**Finding the pressure at which CrNiO3 (R3c) attains a chosen density**

The aim here is to find at which pressure the density of CrNiO3 (R3c) comes to 6.07 g/cm³, within 0.01 g/cm³. I answer this with PBEsol calculations in VASP. Calculations can be carried out only at the following settings: 0, 3, 6, 9 and 12 GPa.

The initial calculation at 0 GPa resulted in 5.80 g/cm³.

The value obtained so far was too low. Since pressure raises the density, I chose 3 GPa as the next setting, which gave 5.87 g/cm³.

The last two runs, joined by a straight line, point to about 11.6 GPa. At 12 GPa, the closest available setting, I obtained 6.07 g/cm³.

This is close enough to 6.07 g/cm³ to fall within the tolerance, so no further runs were needed.

For reference, I give every run in the following table, in the order in which it was performed.

| pressure (GPa) | density (g/cm³) |
|---|---|
| 0 | 5.80 |
| 3 | 5.87 |
| 12 | 6.07 |